Using SIESTA 5.4.2 with PBEsol+D3(BJ), a series of runs for NaCl (rock salt) was made to locate the share of Cl replaced by Br that gives a band gap of 4.56 eV to within 0.05 eV. Only the settings 0, 25, 50, 75 and 100 % were accessible in the calculations.

The search begins at 25 %, where the result is 5.02 eV.

To see which way to move from a value that is too high, the setting is changed to 50 %, where the result is 4.76 eV.

A linear estimate from the last two points puts the target near 69 %, so the next run is at 75 %, the closest available setting. It yields 4.55 eV.

This lies within the tolerance, so the search ends here.